The goal is a density of 6.368 g/cm³ for Hf2Si3C5 (R3m), within 0.010 g/cm³, by adjusting the biaxial strain in the (0001) plane. The runs below were done with PBE in VASP 6.6.1. Only the following settings can be run: 0, +1, +2 and +3 %.

The first calculation is at 0 % and yields 6.551 g/cm³. The value so far is too high. Since stretching a crystal usually lowers its density, the next setting to try is +1 %, which gives 6.458 g/cm³. A linear estimate based on the last two runs suggests +2.0 %. The closest setting is +2 %, and the calculation there gives 6.368 g/cm³. That is within tolerance of the target, so the search stops here.